Among 9 crystals that contain scandium, which has a band gap of 3.5 eV? We accept a deviation of 0.1 eV. The band gap comes from r2SCAN calculations in VASP, one candidate at a time. Before these calculations, each structure was relaxed with PBEsol.

The mean atomic mass is already known for each candidate.

| candidate | structure | mean atomic mass (u) |
|---|---|---|
| YScInN3 | C2/m | 48.5 |
| ScMn2Sb2 | P-3m1 | 79.7 |
| ScZn3 | P6_3/mmc | 60.3 |
| ScHfB4 | Immm | 44.4 |
| Sc2GaBiO6 | Cm | 46.5 |
| Mg2Sc2AlGaO8 | Pm | 25.9 |
| YScAlInN4 | Pm | 41.5 |
| Ba2Sc4ZrNbO12 | Pm | 41.5 |
| Sc2AlInN4 | Imma | 36.0 |

Earlier results on crystals that contain scandium show mean atomic mass and band gap moving in opposite directions in most cases. So a higher mean atomic mass points to a smaller band gap.

ScMn2Sb2 is tried first. Its band gap is 0.0 eV.

This lies below the target. We move to a lower mean atomic mass and pick ScHfB4 (44.4 u). It gives 0.0 eV.

Since the value is too low, the next candidate has a lower mean atomic mass. That is Mg2Sc2AlGaO8, with 25.9 u. Its result is 4.3 eV.

The value is too high. Next comes Sc2AlInN4, whose mean atomic mass is higher, at 36.0 u. It gives 1.1 eV.

The search stopped after four runs without a match. The guiding rule and the results place the wanted mean atomic mass between 25.9 u and 36.0 u. No untried crystal lies in this interval. The closest value, 4.3 eV, belonged to Mg2Sc2AlGaO8.